# Computational screening of crystals of three elements by maximum zone-centre phonon frequency without LO shift

Which of 14 crystals of three elements has a maximum zone-centre phonon frequency without LO shift of 217.8 cm⁻¹, within 30.0 cm⁻¹? We calculate maximum zone-centre phonon frequency without LO shift for one candidate at a time, at the r2SCAN level with the unnamed code. For each candidate, the volume per atom from earlier calculations is shown below.

| candidate | volume per atom (Å³) |
|---|---|
| Cd2HgS3 (P3m1) | 25.599 |
| Al2CuAg (P3m1) | 15.081 |
| Ga4SeS3 (Pm) | 23.714 |
| LiSc2Ir (Heusler) | 17.309 |
| NbAlO4 (C2/m) | 11.756 |
| NbSi3C4 (P3m1) | 11.351 |
| AgAu2Sn (P-6m2) | 21.714 |
| In2BiAs (I-42d) | 33.132 |
| In5CuSe8 (F-43m) | 25.529 |
| CoNiSi4 (P4/mmm) | 12.649 |
| Cd3HgTe4 (P3m1) | 35.347 |
| Sc3In2N5 (Immm) | 11.884 |
| NaSrIn2 (Heusler) | 29.764 |
| Li2HCl (R-3m) | 13.153 |

Earlier results for crystals of three elements indicate that those with a larger volume per atom mostly have a lower maximum zone-centre phonon frequency without LO shift, which is used to guide the search. Starting with NbAlO4 yields 935.1 cm⁻¹. A larger volume per atom is needed, and In2BiAs (33.132 Å³) is calculated next, returning 206.0 cm⁻¹. This crystal is the one sought, and the search ends after two runs.